The question here is which pressure brings the mean nearest-neighbour distance of Al2Au (antifluorite) to 2.613 Å, within 0.002 Å. I ran PBE in CP2K to find it. The available runs cover 0, 1.5, 3 and 6 GPa and nothing in between.

Starting at 6 GPa, I obtain 2.577 Å. At this point the value was too low, and it is known that pressure usually brings the atoms closer together. Following that, I tried 3 GPa, which gave 2.597 Å. From a straight line through the last two runs I expect the target near 0.6 GPa, so I go to 0 GPa, the closest available. The result is 2.620 Å. Drawing a straight line through the last two results puts the target at about 0.9 GPa. At 1.5 GPa, the nearest setting I can use, the result is 2.608 Å. No available setting hits the target of 2.613 Å within the tolerance. It lies between the results of 0 GPa and 1.5 GPa, which are next to each other. Of these two, 1.5 GPa comes closest, giving 2.608 Å. By a straight line between them, the target would be reached at about 0.9 GPa.